The task is to find the strain along [0001] under uniaxial stress that brings the volume per atom of Bi7Sb (R3m) to 36.21 Å³. A deviation of up to 0.04 Å³ is accepted. We use PBE in VASP 6.6.1. The calculations can be done at -2, -1, 0, +1 and +2 % only.

At 0 %, the first run yields 36.42 Å³. A value that is too high calls for a change of setting. Since stretching a crystal usually gives it more volume, the change went toward -2 %. This gave 35.99 Å³. Drawing a straight line through the last two results gives about -1.0 %. The run at -1 %, the nearest setting, yields 36.21 Å³. This is close enough to the target of 36.21 Å³. The search stops here.